Calculations with PBEsol in Quantum ESPRESSO are used to find the biaxial strain in the (0001) plane at which ScAlN2 (P3m1) attains an isotopically pure lattice thermal conductivity at 300 K of 71 W/(m K), to within 1 W/(m K). Runs can be carried out at -1.2, 0, +1.2 and +2.4 %, and at no other setting.

At 0 %, the initial run gives 69 W/(m K).

The result lies below the target. Since one run alone does not indicate the direction, a second run follows at +2.4 %, giving 59 W/(m K).

Because the previous step led away from the target, the setting is changed to -1.2 %, on the opposite side. The result is 74 W/(m K).

The search concludes without success. The target of 71 W/(m K) lies between the values for the adjacent settings -1.2 % and 0 %, and both miss it by more than the tolerance. The closer value, 69 W/(m K), belongs to 0 %. A linear estimate puts the required setting at about -0.5 %.